Calculations with PBEsol in VASP are used to identify which of 11 crystals with the zinc-blende structure has a linear thermal expansion coefficient at 300 K of 1.62 ×10⁻⁶/K, to within 0.20 ×10⁻⁶/K. They are done one candidate at a time. Earlier calculations give the Debye temperature for each candidate, as shown below.

```
candidate  elastic Debye temperature (K)
BP                                  1066
SnC                                  470
SiC                                 1147
GeC                                  730
GeSn                                 253
TaC                                  368
BSb                                  469
HgTe                                 137
BAs                                  677
BN                                  1905
BeSe                                 452
```

Among crystals with the zinc-blende structure, a higher Debye temperature has mostly been found together with a smaller linear thermal expansion coefficient at 300 K in earlier results. The search makes use of this. The first candidate is GeSn, and its linear thermal expansion coefficient at 300 K comes out as 5.68 ×10⁻⁶/K. This is too high, so a crystal with a higher Debye temperature is chosen next: SiC, with a Debye temperature of 1147 K. It gives 2.32 ×10⁻⁶/K. Too high. We move to a higher Debye temperature and take BN, whose Debye temperature is 1905 K. The result is 1.63 ×10⁻⁶/K. This crystal is therefore the one that was sought, and the search ends here.